The band gap of GeO2 (P3_221) was to be brought to 5.513 eV, within 0.020 eV, by choosing the thickness of a film with (0001) faces. Each run used HSEsol in VASP. The calculations used structures relaxed beforehand with r2SCAN. Runs were possible only at 5.7, 7.6, 9.5 and 11.4 Å.

Run 1 was made at 5.7 Å and gave 3.810 eV. Since the opening run sat at the edge of the available settings and came out too low, only one direction was left to search. 9.5 Å followed and returned 5.448 eV. The result moved toward the target but fell short. A run further on, at 11.4 Å, gave 5.500 eV. As this lay within the tolerance, the search stopped here, having used three runs.

The table below records every run from this study in the order it was carried out.

```
thickness (Å)  band gap (eV)
5.7                    3.810
9.5                    5.448
11.4                   5.500
```